**Matching a required volume per atom within crystals of space group Fm-3m**

Candidates: 14 crystals of space group Fm-3m. The volume per atom of each is calculated in turn with RPBE in SIESTA 5.4.2 until one reaches 36.827 Å³ within 1.000 Å³. For guidance, the already known mean atomic mass of the candidates is tabulated below.

\begin{tabular}{lr}
\hline
candidate & mean atomic mass (u) \\
\hline
ZrNbCl6 & 49.60 \\
ZrCrF6 & 32.15 \\
Cs2LaTlCl6 & 82.18 \\
HfNbCl6 & 60.51 \\
Ba2TiSnO6 & 53.72 \\
TiNbCl6 & 44.18 \\
Cs2NaLaCl6 & 64.04 \\
Cs2CdHgCl6 & 79.15 \\
K2CuBiBr6 & 83.01 \\
K2SnBr6 & 75.15 \\
ZrMnF6 & 32.52 \\
K2NbSbO6 & 38.89 \\
Ba2LaNbO6 & 60.25 \\
Sr3In & 94.42 \\
\hline
\end{tabular}

Among crystals of space group Fm-3m, mean atomic mass and volume per atom mostly rise together in earlier results: a higher mean atomic mass goes with a larger volume per atom. The search uses this. The search starts with ZrCrF6, which gives 18.075 Å³. The last value is too low. Moving to a higher mean atomic mass, the next candidate is K2SnBr6, with 75.15 u. It gives 36.730 Å³. This is the crystal sought, and the search ends.